We look for a crystal among 13 crystals that contain selenium whose effective electron mass is 0.485 mₑ, to within 0.010 mₑ. Each candidate is calculated in turn with rev-vdW-DF2, using Quantum ESPRESSO. Previous calculations have established the minimum direct gap of each candidate. These values are collected here.

| candidate | structure | minimum direct gap (eV) |
|---|---|---|
| Ge4Se3S | P2_1 | 1.0 |
| Ba2Bi2Se5 | P-3m1 | 0.5 |
| Ge3Te2Se | P3m1 | 0.7 |
| Ge4TeSe3 | P2_1/m | 0.5 |
| MoSe2 | P6_3/mmc | 1.4 |
| WMo3Te4Se4 | Pm | 0.9 |
| WSe2 | P6_3/mmc | 1.5 |
| GeBi2Se4 | R3m | 0.4 |
| Sb4Se3S3 | Pmc2_1 | 0.9 |
| Zr3Hf2Se3S7 | P3m1 | 0.9 |
| Sn2SeS | Pmc2_1 | 0.8 |
| Ge5Sn3Se5S3 | Pm | 0.8 |
| W2Te3Se | C2/m | 0.9 |

For crystals that contain selenium, previous results indicate that the effective electron mass is mostly larger where the minimum direct gap is larger. This trend is used to choose candidates.

1. The search begins with Ge4TeSe3. Its calculated effective electron mass is 0.269 mₑ.
2. Since the value is too low, the next candidate is Ge4Se3S, with a larger minimum direct gap of 1.0 eV. Its result is 0.250 mₑ.
3. The result for Ge4Se3S moved away from the target, against the rule of thumb. The minimum direct gap is evidently not all that counts, and the search continues. Since the value is too low, the next candidate is WSe2, with a larger minimum direct gap of 1.5 eV. Its result is 0.480 mₑ.

Since this is within the tolerance of the target, no further crystals need to be examined.